Dependence of the lattice parameter c of SiC (wurtzite) on pressure

Calculations with PBE+D3(BJ) in SIESTA serve to find the pressure that brings the lattice parameter c of SiC (wurtzite) to 4.922 Å, to within 0.007 Å. Calculations are available only at 0, 5, 10, 15 and 20 GPa, so the answer must be chosen from these settings.

In the first run, at 0 GPa, the value obtained is 5.063 Å. It is known that pressure usually shortens the lattice parameters. The present value is too high, so the search moves to 10 GPa and obtains 4.987 Å.

From a linear estimate based on the last two runs, the target should lie near 18.6 GPa. The run at 20 GPa, the nearest available setting, gives 4.923 Å. The target of 4.922 Å is thereby reached within the tolerance, after three runs in total.

The following table summarizes every run in the sequence in which it was carried out.

| pressure (GPa) | c (Å) |
|---|---|
| 0 | 5.063 |
| 10 | 4.987 |
| 20 | 4.923 |